Which of these 9 sheets that contain tungsten has an ionisation energy of 4.78 eV, within 0.04 eV? I answered this with PBEsol calculations in VASP, one candidate after another. I list the mean nearest-neighbour distance of each candidate here, as known from earlier calculations.

```
candidate	mean nearest-neighbour distance (Å)
Cu2WS4	2.250
W3MoTe8	2.710
W2MoO6	2.029
W2MoTe6	2.708
W2MoS6	2.396
WMoTe2Se2	2.582
W2MoSe6	2.521
WMoTeSe3	2.551
W3Te2S4	2.469
```

In earlier results for sheets that contain tungsten, the mean nearest-neighbour distance and the ionisation energy mostly move in opposite directions, with a larger mean nearest-neighbour distance usually meaning a lower ionisation energy. This guides my choice.

My first calculation is for Cu2WS4. The result is 5.70 eV.

Too high, so I move to a larger mean nearest-neighbour distance and pick WMoTe2Se2 (2.582 Å). The result is 4.95 eV.

Drawing a straight line through the two most recent results, the target corresponds to a mean nearest-neighbour distance of roughly 2.657 Å. Of the candidates left, W2MoTe6 (2.708 Å) is nearest, and its result is 4.81 eV.

I stopped here, since this crystal fits the target of 4.78 eV.